**Which strain along [100] under uniaxial stress gives the uniaxial stress we want for Al2CuAg (P4mm)**

The question for this entry: at which strain along [100] under uniaxial stress does the uniaxial stress of Al2CuAg (P4mm) reach -1.5 GPa, within 0.3 GPa? We answer it with PBEsol calculations in VASP 6.6.1. Calculations can be done at -3, -1.5, +1.5 and +3 %, and at no other setting.

At +1.5 % the result is 0.9 GPa. The value so far is too high. Since more stretching needs more tensile stress, the next setting to try is -3 %, which gives -3.6 GPa. A linear estimate from the last two runs points to about -0.9 %. We run at the closest available setting, -1.5 %, and get -1.6 GPa. This is within the tolerance, and the search is complete after three runs.

The runs described above are listed below in the order in which they were made.

```
strain (%)	uniaxial stress (GPa)
1.5	0.9
-3	-3.6
-1.5	-1.6
```